For GaIn3Se3S (P3m1), the biaxial strain in the (0001) plane giving a density of 5.25 g/cm³, within 0.01 g/cm³, was sought. The runs used PBE+D3(BJ) in VASP. Runs were available for -1, -0.5, 0, +0.5 and +1 %, and only for these.

The run at 0 % came first and yielded 5.21 g/cm³. -1 % was run next and gave 5.28 g/cm³. It lay on the side indicated by physics, since stretching a crystal usually lowers its density and the value so far had been too low. Taking a straight line through the previous two runs, the target lay at about -0.57 %. -0.5 % was the nearest setting available and gave 5.25 g/cm³. The result lay within the tolerance of the target, so no further runs were made.